# Biaxial strain in the (11-20) plane as a means of setting the mean nearest-neighbour distance of Si3Ge5Sn2 (R3m)

This study seeks the biaxial strain in the (11-20) plane that brings the mean nearest-neighbour distance of Si3Ge5Sn2 (R3m) to 2.4599 Å, within 0.0020 Å, by means of PET-OMat-S calculations with UPET. The set of settings at which runs were possible comprises -2.25, -1.5, -0.75 and 0 % and no others.

A first calculation is made at 0 %, giving 2.4841 Å. The value obtained so far is too high. Since stretching a crystal usually moves its atoms apart, the next run used -0.75 %, which gave 2.4724 Å. A linear estimate based on the last two runs places the target near -1.55 %. The closest available setting is -1.5 %, which yields 2.4610 Å. This falls within the tolerance, and the search is accordingly concluded.